At which biaxial strain in the (001) plane does the minimum direct gap of Sr2MgWO6 (I4/m) reach 5.124 eV, within 0.010 eV? We answer this with calculations using GLLB-SC in GPAW. The structures used here are not relaxed with the same method. They were relaxed earlier with PBE. Only the following settings can be used in a run: -3.6, -2.4, -1.2 and 0 %.

The first run, at 0 %, gives 5.080 eV. The result of the first run, made at the edge of the range of settings, was below the target. This leaves settings on one side only. Of these, -2.4 % is run next, with the result 5.243 eV.

The linear estimate from the last two runs is about -0.6 %. At -1.2 %, the nearest available setting, the result is 5.148 eV. Here the search stops without success. The closest result is 5.148 eV, from -1.2 %. It is one of two neighbouring settings, -1.2 % and 0 %, whose results lie on either side of the target of 5.124 eV. Neither is within the tolerance. A straight line between these two results meets the target at about -0.8 %.